## Search among crystals with the rock-salt structure for a target volume per atom

The question was which of 9 crystals with the rock-salt structure had a volume per atom of 28.53 Å³, within 0.70 Å³. It was answered by PBEsol+D4 calculations in GPAW, one candidate after another.

The table below gives the known mean atomic mass of each candidate.

| candidate | mean atomic mass (u) |
|---|---|
| InTe | 121 |
| ZrC | 52 |
| CaO | 28 |
| TiC | 30 |
| MnO | 35 |
| NbC | 52 |
| ZrS | 62 |
| CsH | 67 |
| HfC | 95 |

For crystals with the rock-salt structure, earlier results indicated that the volume per atom is mostly larger where the mean atomic mass is higher. This was used to pick candidates.

First, ZrS was calculated, giving 16.95 Å³. The value fell short of the target, so the search moved to a higher mean atomic mass, taking InTe (121 u). It gave 28.30 Å³. The target of 28.53 Å³ was met by InTe, at 28.30 Å³, after two runs.